**MnCoNi6 (P4/mmm): adjusting biaxial strain in the (001) plane to reach a chosen maximum atomic spin moment**

This search fixes the biaxial strain in the (001) plane for which MnCoNi6 (P4/mmm) reaches a maximum atomic spin moment of 3.244 μB, give or take 0.005 μB. Calculations: PBEsol, VASP. The setup allows runs at -1.6, -0.8, 0, +0.8 and +1.6 % and at no other settings.

We start at 0 % and get 3.220 μB. Below target, direction unknown. Second run at +0.8 %: 3.245 μB. We stop at +0.8 %, where the value of 3.245 μB meets the target. The search uses two runs.